Which of 11 crystals of space group P-6c2 has a band gap on the k-point mesh of 2.6 eV, to within 0.1 eV? The band gap on the k-point mesh is calculated for one candidate after another with r2SCAN in VASP 6.6.1. These results rest on structures relaxed earlier with PBE+U. A gap below 0.1 eV counts as zero. Below, each candidate is listed with its known mean atomic mass.

```
candidate	mean atomic mass (u)
KNiAs3O9	33
CsZn3CoF9	40
NaMnBe3F9	20
RbZn3FeF9	36
NaBe3NiF9	20
RbCaV3O9	30
SrMnSi3O9	26
RbCoP3O9	27
RbVGe3O9	36
KMnP3O9	24
KNiN3O9	20
```

Guiding the choice is a rule from earlier results for crystals of space group P-6c2: as mean atomic mass rises, band gap on the k-point mesh mostly falls.

Starting with RbCoP3O9, the calculation gives 0.0 eV. The value lies below the target. A candidate with a lower mean atomic mass is needed. NaMnBe3F9, at 20 u, gives 4.3 eV. From the last two results, a straight line points to a mean atomic mass of about 23 u. Closest to that is KMnP3O9, with 24 u, which gives 3.8 eV. Since the result is above the target, SrMnSi3O9 is chosen next for its higher mean atomic mass of 26 u. Its result is 2.6 eV. Here the result is within the tolerance around the target 2.6 eV, so this is the crystal sought.